### BP (zinc blende): finding the right isotropic strain for a target band gap

This search looks for the isotropic strain that brings the band gap of BP (zinc blende) to 1.16 eV (tolerance 0.02 eV). Calculations use PBE in the unnamed code. The available settings are limited to -3.43, -1.87, 0, +2.15 and +4.57 %, and the answer must be sought among these.

Starting point -3.43 %, result 1.09 eV. Since the first run already used an extreme setting and its value was too low, the search can only move one way. -1.87 % is next and gives 1.17 eV. Close enough to 1.16 eV, so we're done. Between the runs, interpolation gives about -2.07 % for exactly 1.16 eV.